### Finding the biaxial strain in the (001) plane that gives Ir (fcc) the wanted volume per atom

The question is at which biaxial strain in the (001) plane the volume per atom of Ir (fcc) reaches 14.2 Å³, within 0.1 Å³. I answered it with PBE calculations in SIESTA 5.4.2. Runs are limited to -1.5, 0, +1.5 and +3 %, and no other settings are available.

At +1.5 %, the first calculation comes out at 14.7 Å³. The value so far is too high. Since stretching a crystal usually gives it more volume, the next setting to try is -1.5 %, which gave 14.2 Å³. This one is inside the tolerance, which ends the search.